Of 11 crystals of space group Cm, the one whose band gap equals 3.524 eV to within 0.100 eV is to be identified. Calculations are done singly, with optB88-vdW using VASP. Prior to these calculations, all structures had been relaxed using PBE.

The mean atomic mass of each candidate, known beforehand, is given in the table below.

| candidate | mean atomic mass (u) |
|---|---|
| GeSn3O8 | 46.4 |
| Hf2CN | 95.7 |
| Si9Ge | 32.5 |
| Zr4HfTiN6 | 56.3 |
| SiGe | 50.4 |
| WMoN2 | 77.0 |
| VCrCd2Pt2 | 119.7 |
| Ge2TeS | 76.2 |
| NaLiSi2Ge2N6 | 26.3 |
| LiSiGeN3 | 24.9 |
| Ge3C2 | 48.4 |

Earlier results for crystals of space group Cm show that those with a higher mean atomic mass mostly have a smaller band gap. This trend guides the choice of candidates here.

Starting with NaLiSi2Ge2N6, the result was 3.357 eV.

Too low. Following the rule of thumb, LiSiGeN3 was chosen next for its lower mean atomic mass of 24.9 u, and it gave 3.524 eV.

This identifies the crystal in question, and no further candidates were examined.